The task is to find, among 8 crystals that contain manganese, a crystal with a maximum atomic spin moment of 4.272 μB, within 0.060 μB. Candidates are calculated one at a time with SCAN+rVV10 in VASP.

The table lists the mean nearest-neighbour distance of the candidates, as obtained in earlier calculations.

```
candidate           mean nearest-neighbour distance (Å)
MnAg3 (Cu3Au type)                                2.863
SrMnWO6 (P312)                                    1.964
SrMnSO6 (P312)                                    1.781
MnAu3 (Cu3Au type)                                2.858
MnO (wurtzite)                                    2.056
SrMnTeO6 (P312)                                   1.970
MnPt3 (Cu3Au type)                                2.728
MnCu3 (Cu3Au type)                                2.584
```

In earlier results for crystals that contain manganese, the maximum atomic spin moment is mostly larger when the mean nearest-neighbour distance is larger. This relation is used to select the next candidate.

Candidate 1 is SrMnTeO6, and the result is 2.712 μB. Too low. Moving to a larger mean nearest-neighbour distance, the next candidate is MnAg3 (2.863 Å), with a result of 4.307 μB. The result agrees with the target of 4.272 μB within the tolerance. The search ends with this crystal.